### The electron affinity of films with (11-20) faces that contain phosphorus: a search for a set value

Here we have 9 films with (11-20) faces that contain phosphorus. We want one whose electron affinity is 4.313 eV, give or take 0.030 eV. The runs use PBE+D3(BJ) in SIESTA, one candidate at a time. Before these calculations, all structures had been relaxed with PBE.

Earlier calculations give the band gap of each candidate. The table below lists them.

```
candidate           crystal structure    film  band gap (eV)
Al3GaAs3P(11-20)                  R3m  10.0 Å            0.9
AlGa2B2P5(11-20)                  R3m   7.2 Å            1.0
AlGaPN(11-20)                     R3m   5.3 Å            0.7
Ga2In3As3P2(11-20)                R3m   8.4 Å            1.2
Al2Ga3As4P(11-20)                 R3m   6.0 Å            0.4
AlIn4As3P2(11-20)                 R3m   6.4 Å            0.7
Al4InAs2P3(11-20)                 R3m   8.0 Å            1.3
AlGa2As2P(11-20)                 P3m1   8.0 Å            1.2
In5As3P2(11-20)                   R3m   8.6 Å            1.1
```

The band gap helps us here. In earlier results for films with (11-20) faces that contain phosphorus, crystals with a larger band gap mostly had a smaller electron affinity. First we calculate AlGaPN(11-20). Its electron affinity is 4.496 eV. This is too high. So we pick a crystal with a larger band gap: AlGa2B2P5(11-20), with 1.0 eV. It gives 4.292 eV. It is within the tolerance, so the search ends with this crystal.